### Screening of crystals of space group P-6m2 that contain nitrogen for a specified elastic constant C13

This memo sets out a search among 14 crystals of space group P-6m2 that contain nitrogen for an elastic constant C13 of 142.12 GPa within 4.00 GPa, calculating one candidate at a time with r2SCAN in the unnamed plane-wave code. Values of formation energy from earlier calculations are available for all candidates and are given here.

| candidate | formation energy (eV/atom) |
|---|---|
| Zr2HfTaN4 | −1.71 |
| CrMoCN | −0.23 |
| NbMo3N4 | −0.69 |
| ZrHfNb2N4 | −1.56 |
| Zr2TiNbN4 | −1.69 |
| W2MoN3 | −0.26 |
| VMo3N4 | −0.65 |
| TiNb2CN2 | −1.06 |
| Nb2WCN2 | −0.74 |
| Ta2NbCN2 | −1.02 |
| TaMo3N4 | −0.70 |
| Ta2VN3 | −1.29 |
| HfMo3N4 | −0.60 |
| Ta2MoN3 | −0.99 |

In crystals of space group P-6m2 that contain nitrogen, earlier calculations show the elastic constant C13 tending to be higher when the formation energy is higher. Candidates are chosen with this in mind. We began with W2MoN3, which gives 244.48 GPa. The value exceeds the target. We therefore moved to Ta2VN3, whose formation energy is lower at −1.29 eV/atom, and obtained 141.46 GPa. This crystal fits the target, and the search stops here.